Among 14 crystals that contain zinc, we looked for one with an effective electron mass of 0.11 mₑ, within 0.01 mₑ. The effective electron mass was calculated with PBE in GPAW, candidate by candidate. The geometries came from an earlier relaxation with PBEsol. Each candidate had a minimum direct gap from previous calculations. These values are listed below.

```
candidate   structure  minimum direct gap (eV)
Zn2Al3GaO8       R-3m                    3.623
ZnCdSiO4         Imma                    1.593
ZnGa4CdO8       F-43m                    2.079
Zn4TeSeS2        Pmm2                    1.224
MgZn2CdO4        P3m1                    0.476
CsZnPS4           I-4                    2.678
Zn3Be3Se5S       P3m1                    2.143
ZnAl4CdO8       F-43m                    3.273
ZnSiP2          I-42d                    1.283
ZnTeO4          F-43m                    1.730
MgZnCd2O4        P3m1                    0.407
ZnIn4CdO8       F-43m                    1.212
MgZnGe2O6          R3                    3.159
Sc4ZnCdO8       F-43m                    3.109
```

Among crystals that contain zinc, a larger minimum direct gap had mostly gone with a larger effective electron mass in earlier results. We used this to choose.

1. ZnTeO4 was calculated first. The effective electron mass was 0.44 mₑ.
2. The result was above the target. We chose MgZn2CdO4, whose minimum direct gap was smaller at 0.476 eV. It gave 0.17 mₑ.
3. Above the target. A crystal with a smaller minimum direct gap was needed. We took MgZnCd2O4 (0.407 eV), which gave 0.12 mₑ.

That was within the tolerance, so this crystal was the one sought. No more crystals were tried.